**Screening of crystals that contain fluorine for a target formation energy**

Which of 12 crystals that contain fluorine has a formation energy of −1.13 eV/atom within 0.05 eV/atom? Candidates are calculated one after the other with PBEsol in VASP 6.6.1. The mean atomic mass of each candidate is already known and is listed below.

\begin{tabular}{lrr}
\hline
candidate & structure & mean atomic mass (u) \\
\hline
K2FeAgF6 & Fm-3m & 35.6 \\
KNa2AlF6 & Fm-3m & 22.6 \\
NbSeF2 & P4/mmm & 52.5 \\
KSrSiO3F & P-6m2 & 31.7 \\
RbF & rock salt & 52.2 \\
SrEuNF & R3m & 68.1 \\
BaCdF4 & R-3m & 54.3 \\
NbSe2F & P2\_12\_12\_1 & 67.5 \\
AgBF4 & Cmcm & 32.4 \\
Al2GaF9 & P-3m1 & 24.6 \\
LiIn2F6 & P321 & 39.0 \\
PrYO2F2 & R3m & 50.0 \\
\hline
\end{tabular}

Among crystals that contain fluorine, a higher mean atomic mass has mostly been found together with a higher formation energy in earlier results. This trend is used to select candidates. LiIn2F6 is calculated first and gives −2.43 eV/atom. Too low. Moving to a higher mean atomic mass, the next run is NbSe2F (mean atomic mass 67.5 u), with a result of −1.14 eV/atom. The result matches the target, which identifies this crystal as the one sought and ends the search.